Calculations with PBEsol in GPAW 26.7.0 were run to find the strain along [11-20] under uniaxial stress that brings the density of Zr5CuSn3 (P6_3/mcm) to 7.98 g/cm³, within 0.01 g/cm³. Runs are restricted to -3, -2, -1 and 0 %, and no intermediate settings can be computed.

Starting at 0 %, the calculation yields 7.90 g/cm³. It is known that stretching a crystal usually lowers its density. As the current value is too low, the next setting is -2 %, and it gives 7.98 g/cm³. With this, the search is complete after two runs.